We want to find the biaxial strain in the (11-20) plane at which MgZn3O4 (P3m1) attains a density of 4.949 g/cm³, to within 0.010 g/cm³. This is done with a series of calculations using optB88-vdW in SIESTA. A run is possible at each of -2.4, -1.2, 0, +1.2 and +2.4 %, and these are the only settings we can use.

The first run, at +2.4 %, gives 4.729 g/cm³. The result up to this point is too low. It is known that stretching a crystal usually lowers its density, so the setting has to be shifted accordingly, and with 0 % the calculation gives 4.836 g/cm³.

A linear estimate from the last two runs places the target at roughly -2.5 %, so the next run is at the nearest available setting, -2.4 %. It gives 4.942 g/cm³. This meets the target of 4.949 g/cm³ within the tolerance, and so the search is finished.